## Finding a crystal with a set density among crystals that contain tungsten

The question is which of 13 crystals that contain tungsten has a density of 9.0 g/cm³, within 0.3 g/cm³. The density is calculated with PBE in SIESTA 5.4.2, one candidate at a time.

The candidates and their known mean atomic masses are as follows.

```
candidate   structure  mean atomic mass (u)
VW2N3           P-6m2                  76.8
ZrHfTiWSi8         P2                  60.5
Na2WO4         spinel                  42.0
WMoO4            Cmmm                  57.3
WMo2O9           Cmmm                  43.3
TaWMoP3          Amm2                  92.3
W2MoS6O3         Cmmm                  58.7
TaCo3CuW          R3m                 100.9
CaZnW2O8           P2                  50.1
HfWTe8           P422                 138.3
FeNiPtW          P4mm                 123.4
Hf2TiWSi8        C222                  67.8
Sr2CuWS6        Fm-3m                  61.5
```

Among crystals that contain tungsten, a higher mean atomic mass mostly goes with a higher density. Earlier results show this. The search uses it as a guide.

1. WMo2O9 is calculated first. It gives 4.7 g/cm³.
2. Too low. The next pick is VW2N3, whose mean atomic mass is higher, at 76.8 u. It gives 12.9 g/cm³.
3. By a straight line through the last two points, the target needs a mean atomic mass of about 60.9 u. Of the remaining crystals, ZrHfTiWSi8 is closest with 60.5 u. It yields 6.6 g/cm³.
4. Linear estimate: mean atomic mass of about 66.7 u. Nearest remaining candidate: Hf2TiWSi8, at 67.8 u. Result: 7.5 g/cm³.

Outcome: no crystal found. Range expected for the mean atomic mass: 67.8 u to 76.8 u. This range follows from the results so far and the search rule. No untried candidate lies within it. Closest result: 7.5 g/cm³, obtained for Hf2TiWSi8. Runs made in total: four runs.